For ZrSnS4 (single layer), we search for the strain along the line at right angles to a shortest lattice vector under uniaxial stress that gives a band gap of 0.257 eV within 0.004 eV. The runs use PBE in VASP 6.6.1. Calculations are available only at -1, 0, +1 and +2 %.

A first run at -1 % yields 0.345 eV.

The search began at an end of the available settings. That result exceeds the target. The next candidate is +1 %, on the only side left. It yields 0.282 eV.

Drawing a straight line through the last two results points to about +1.8 %. At the nearest setting, +2 %, the result is 0.258 eV.

It matches the target of 0.257 eV within the tolerance. No further runs are needed.